The question is this. Which of 9 crystals of space group R3 has a minimum optical phonon frequency of 178.10 cm⁻¹, within 5.00 cm⁻¹? The minimum optical phonon frequency is calculated for one candidate at a time, with PBE in Quantum ESPRESSO.

Each candidate is listed with its mean atomic mass, which is known beforehand.

| candidate | mean atomic mass (u) |
|---|---|
| NaLiTa2S6 | 58 |
| Al5GaN6 | 24 |
| LuAl2GaO6 | 39 |
| NaLiBi2O6 | 54 |
| Ti2AlCuO6 | 28 |
| NaLiTa2Se6 | 87 |
| ScAl2GaO6 | 26 |
| NaLiTa2O6 | 49 |
| NaLiNb2S6 | 41 |

For crystals of space group R3, earlier results indicate that the mean atomic mass and the minimum optical phonon frequency tend to move in opposite directions. This informs which candidate to try.

First, NaLiNb2S6 is calculated. Its minimum optical phonon frequency is 62.73 cm⁻¹.

The result lies below the target. We therefore turn to a crystal with a lower mean atomic mass: ScAl2GaO6, at 26 u. Its value is 181.47 cm⁻¹.

The result matches the target of 178.10 cm⁻¹. This crystal is the one sought.